This section seeks the share of Si replaced by Ge at which Si3N4 (I-43d) attains a lattice parameter a of 6.71 Å, to within 0.02 Å, using PBEsol as implemented in GPAW. Calculations are available only at 0, 16.7, 66.7, 83.3 and 100 %, so the answer can be given only in terms of these settings.

A first calculation at 0 % gives a value of 6.47 Å. With the first run at one end of the range producing a value that was too low, only settings lying on one side were left to examine. Of these, 66.7 % came next, and the result was 6.72 Å. The result is thus within the tolerance, which concludes the search after two runs. If one interpolates between the runs, exactly 6.71 Å is expected at about 64.0 %.